At which biaxial strain in the (001) plane does the in-plane stress of BaTiO3 (P4mm) reach −2.3 GPa, within 0.4 GPa? This was determined by PET-OMAD-S calculations in UPET. Calculations are available only at -1.5, -0.75, +0.75 and +1.5 %.

The search begins at +1.5 %, where the result is 4.0 GPa. So far the value is too high. It is known that more stretching needs more tensile stress. The search therefore continues with −0.75 %, and the result is −2.1 GPa. This result is close enough to the target, within the stated tolerance, and the search ends at this point.